Selection from sheets that contain selenium for a given electron affinity

Goal: among 12 sheets that contain selenium, one with an electron affinity of 3.598 eV, within 0.070 eV. Candidates run one by one with PBEsol in GPAW. From earlier calculations, the candidates have the following band gaps.

| candidate | band gap (eV) |
|---|---|
| WSeC | 0.000 |
| Al4GaInTe3Se3 | 1.896 |
| Mo3Te2Se4 | 1.387 |
| InGeBiSe4 | 0.724 |
| PbPSe3 | 1.443 |
| GeSnSb4Te6Se2 | 0.496 |
| BiSb3Te4SeS | 0.635 |
| ZrTiSnSe6 | 0.184 |
| Ge4Se3S | 0.925 |
| NbSeSBr2 | 1.435 |
| Hf4SeS7 | 0.915 |
| Pb4Te3Se | 0.905 |

For sheets that contain selenium, earlier results link a larger band gap mostly to a smaller electron affinity, which guides the next choice. Run 1 is Ge4Se3S, with electron affinity at 3.425 eV. The result is too low, so InGeBiSe4 follows, its band gap smaller at 0.724 eV. Result 4.879 eV. The last two results, joined by a straight line, reach the target at a band gap of approximately 0.901 eV. The next candidate is therefore Pb4Te3Se (0.905 eV), giving 3.572 eV. This crystal meets the target of 3.598 eV within tolerance. Search ends.